This section determines the biaxial strain in the (10-10) plane for which Ag5Sn (R32) has a density of 10.046 g/cm³, with a tolerance of 0.020 g/cm³. The calculations were done with SIESTA 5.4.2 at the vdW-DF-cx level. Runs are limited to 0, +1.2, +2.4 and +3.6 %.

A first calculation at +1.2 % yields 9.929 g/cm³. The current result is too low. Since stretching a crystal usually lowers its density, the next run uses 0 %, on the side this indicates. It gives 10.040 g/cm³. The result is within the tolerance, so no further runs are needed. Total: two runs.